# Looking for the biaxial strain in the (001) plane that gives SrCl2 (fluorite) the wanted volume per atom

This search looks for the biaxial strain in the (001) plane that brings the volume per atom of SrCl2 (fluorite) to 26.769 Å³ (tolerance 0.090 Å³). Calculations use optB88-vdW in CP2K 2026.2. The available settings are limited to -4.5, -3, -1.5 and 0 %, and the answer must be sought among these.

Starting point 0 %, result 28.461 Å³. -1.5 % is the next setting to try, since the current value is too high and stretching a crystal usually gives it more volume. It comes out at 27.858 Å³. The linear estimate says about -4.2 %. We ran the nearest available setting, -4.5 %, and got 26.711 Å³. That is within the tolerance, so the search stops here after three runs.